One of 15 crystals that contain lanthanum is to be found whose maximum zone-centre phonon frequency without LO shift is 761.1 cm⁻¹, to within 30.0 cm⁻¹. PBEsol calculations in Quantum ESPRESSO 7.5 treat one candidate at a time. Known mean nearest-neighbour distances of the candidates, from earlier calculations:

| candidate | structure | mean nearest-neighbour distance (Å) |
|---|---|---|
| LaYO3 | P-6m2 | 2.32 |
| LaAlO3 | P6_3/mmc | 1.97 |
| LaB2 | P6/mmm | 2.22 |
| NaLaMoO5 | P4/nmm | 2.04 |
| La2Hg | I4/mmm | 3.30 |
| LaP | rock salt | 2.99 |
| LaSO | Cmce | 2.28 |
| LaIO | P4/nmm | 2.73 |
| La2ScAlO6 | P4/mmm | 2.07 |
| RbLaS2 | R-3m | 3.00 |
| LaAu | Cmcm | 3.11 |
| LaAlInN3 | P3m1 | 2.27 |
| LaBe | CsCl type | 3.08 |
| La2Se3 | P-3m1 | 2.97 |
| LaB6 | Pm-3m | 1.85 |

Earlier results for crystals that contain lanthanum show that those with a larger mean nearest-neighbour distance mostly have a lower maximum zone-centre phonon frequency without LO shift. This guides the choice. For LaB6, the first candidate, the maximum zone-centre phonon frequency without LO shift is 1286.8 cm⁻¹. The value exceeds the target, so the choice moves to a larger mean nearest-neighbour distance. LaIO (2.73 Å) gives 459.4 cm⁻¹. A linear estimate puts the target at a mean nearest-neighbour distance of about 2.41 Å. LaYO3, at 2.32 Å, is the nearest remaining candidate and gives 609.1 cm⁻¹. Drawing a straight line through the last two results gives a mean nearest-neighbour distance of about 1.90 Å. The closest remaining crystal is LaAlO3, at 1.97 Å, with 893.0 cm⁻¹. Linear estimate from the last two results: mean nearest-neighbour distance about 2.13 Å. The nearest remaining candidate, La2ScAlO6 at 2.07 Å, gives 747.5 cm⁻¹. This crystal meets the target 761.1 cm⁻¹, and the search ends.